## Adjustment of pressure toward a set volume per atom for Rb5AgTe3 (P-62m)

At which pressure does the volume per atom of Rb5AgTe3 (P-62m) come to 41.1 Å³, within 0.6 Å³? This was answered with r2SCAN calculations in the unnamed code. Runs were possible only at 0, 1, 2 and 4 GPa.

The search started at 0 GPa, which gave 49.2 Å³. The last value came out too high. As pressure lowers the volume per atom, the appropriate side was clear, and 2 GPa produced 41.3 Å³. The tolerance was met at this point, and the search for 41.1 Å³ was complete.